The aim is to locate the biaxial strain in the (100) plane for which Cd3HgTe4 (Cm) has a band gap of 0.151 eV, accurate to 0.005 eV, and GPAW calculations at the PBEsol level serve this purpose. Only the settings -1, 0, +1 and +2 % are accessible to the calculations, which restricts the comparison to these points.

The opening run is made at 0 % and returns 0.256 eV. This value is too high, and since a single run cannot show which direction to take, a second run is made at -1 %, giving 0.259 eV. As the previous step moved away from the target, the search turns to the opposite side, at +1 %, where the result is 0.182 eV. The last two results, joined by a straight line, point to a setting of about +1.8 %. The nearest one, +2 %, gives 0.150 eV. This value is within the tolerance of the target, so no further runs were needed, and the search was complete after four runs.